### On the choice of strain along [010] under uniaxial stress for a specified phonon-limited electron mobility at 300 K in SiC (Imm2)

The question is at which strain along [010] under uniaxial stress the phonon-limited electron mobility at 300 K of SiC (Imm2) reaches 1689 cm²/(V s), within 2 cm²/(V s). It is answered by calculations with PBEsol in Quantum ESPRESSO 7.5. The mobility also draws on other calculations: HSE06 bands from VASP, and GGA electron–phonon couplings from Quantum ESPRESSO. At settings other than -1.5, -0.75, 0, +0.75 and +1.5 %, no runs could be done.

A first run is made at +1.5 %. It gives 1671 cm²/(V s).

The first run was made at one end of the available range of settings, and its value was too low. Only settings on one side therefore remain, and the next run, at +0.75 %, gives 1682 cm²/(V s).

By a linear estimate based on the last two runs, the target lies at about +0.27 %. The next run is therefore at 0 %, with the result 1689 cm²/(V s).

With this value the tolerance is met, and the search is complete.